The task is to find the biaxial strain in the (001) plane at which the in-plane stress of HfTi2IrSi4 (Pm) reaches 6.77 GPa, within 0.70 GPa. We answer it with PBEsol calculations in VASP 6.6.1. Here the available settings are -3, -1.5, +1.5 and +3 %, and results exist for no others.

Starting at -1.5 %, the result is -3.35 GPa. As the value we have is too low, we use the fact that more stretching needs more tensile stress to decide where to go next. This points to +3 %, for which the calculation gives 6.76 GPa. With 6.76 GPa at +3 %, the target of 6.77 GPa is met, and the search ends after two runs.